## Matching a chosen effective hole mass within a set of crystals of space group Imm2 that contain germanium

Which of these 12 crystals of space group Imm2 that contain germanium reaches an effective hole mass of 0.36 mₑ, to within 0.05 mₑ? To find out, we run r2SCAN calculations in the unnamed plane-wave code, one crystal after another. Each candidate's band gap is known from previous calculations and is listed below.

| candidate | band gap (eV) |
|---|---|
| HfSiGeSnO8 | 2.76 |
| SiGe2SnO8 | 2.68 |
| Zr3Mn3Ir3Si2Ge | 0.95 |
| ZrSiGeSnO8 | 2.76 |
| TiSiGeSnO8 | 2.33 |
| SiGeSnPbO8 | 1.21 |
| SiGe5 | 0.65 |
| Si2GeSnO8 | 3.55 |
| Zr3Mn3Ir3SiGe2 | 0.86 |
| Cu2GeTeS2 | 0.33 |
| SiGeSn2O8 | 2.56 |
| Ag2GeTeS2 | 0.40 |

For crystals of space group Imm2 that contain germanium, earlier calculations suggest that band gap and effective hole mass tend to rise together. The choice of the next candidate follows this trend. We start with SiGe2SnO8, which gives 1.41 mₑ. Too high, so we pick a candidate with a smaller band gap. Zr3Mn3Ir3SiGe2 has 0.86 eV and gives 0.34 mₑ. That matches 0.36 mₑ within the tolerance, so this crystal is the one, found after two runs.